For RuSe2 (Pa-3), the share of Ru replaced by Ir was sought at which the calculated lattice parameter a equals 5.977 Å within 0.006 Å. All runs used PBEsol in VASP. At 0, 25, 50, 75 and 100 %, and at no other setting, runs could be performed.

At 50 %, the initial value is 5.958 Å. To see which way to move from a value that is too low, the setting is changed to 100 %, where the result is 6.015 Å.

The linear estimate based on the last two runs is about 67 %. Running at the nearest available setting, 75 %, yields 5.987 Å. The settings 50 % and 75 % are neighbours among those available, and the target of 5.977 Å lies between their results. Neither result is within the tolerance, however. The closer of the two is 75 %, with 5.987 Å, and a straight line between the two results reaches 5.977 Å at about 66 %.

For reference, the runs discussed above are summarized below in chronological order.

```
share replaced (%)  a (Å)
50                  5.958
100                 6.015
75                  5.987
```